The mean nearest-neighbour distance of GaIn3Se4 (single layer) is calculated at several values of share of Se replaced by Te with PBEsol in GPAW, until it reaches 2.6373 Å to within 0.0070 Å. Runs can be carried out at 0, 25, 50, 75 and 100 %, and nowhere in between.

At 100 %, the first calculation gives 2.7140 Å.

A value above the target from the first run, taken at an end of the range, leaves only one direction open. Next in that direction is 50 %, with a result of 2.6365 Å.

As this is within the tolerance around the target, the search ends.